### Strain along [100] under uniaxial stress as a means of setting the volume per atom of Cs2LaTa2O8 (P4/mmm)

This study seeks the strain along [100] under uniaxial stress that brings the volume per atom of Cs2LaTa2O8 (P4/mmm) to 17.972 Å³, within 0.020 Å³, by means of MACE-MPA-0 calculations with MACE 0.3.16. Runs could be performed exclusively at -1.6, -0.8, 0, +0.8 and +1.6 %, and no intermediate settings were considered.

An initial calculation at +0.8 % yields 18.077 Å³.

The current value is too high. As stretching a crystal usually gives it more volume, the appropriate next setting is 0 %, for which the calculation returned 17.986 Å³. This falls within the tolerance, and the search is accordingly concluded.